**Screening crystals that contain oxygen by density**

There are 12 crystals that contain oxygen to choose from, and the goal is a density of 7.1 g/cm³ within 0.2 g/cm³. Candidates are calculated in turn with PBE in VASP.

The following list gives the mean atomic mass of each candidate, known in advance.

```
candidate       structure  mean atomic mass (u)
K2GeO3               C2/c                  33.1
YAlGa2O6               R3                  35.1
La2GaInO6             R-3                  55.8
Ca4As2O            I4/mmm                  46.6
Ba2ZnSO6            Fm-3m                  46.8
PbZrO3                R3m                  69.3
SrSnO3             I4/mcm                  50.9
ZrSiGe2O8              P3                  32.7
BaSr3Sc2Nb2O12       P4mm                  43.4
Zn5CuO6              P3m1                  40.5
KYZr2O6            P4/mmm                  40.6
ZnCdRh4O8           F-43m                  51.2
```

Among crystals that contain oxygen, a higher mean atomic mass has mostly gone with a higher density in earlier results, so the next candidate is chosen accordingly. For SrSnO3, the first candidate, the result is 6.1 g/cm³. Since the value falls short, a candidate with a higher mean atomic mass comes next. That is La2GaInO6 (55.8 u), which gives 7.0 g/cm³. The value is acceptably close to 7.1 g/cm³, which makes this crystal the answer.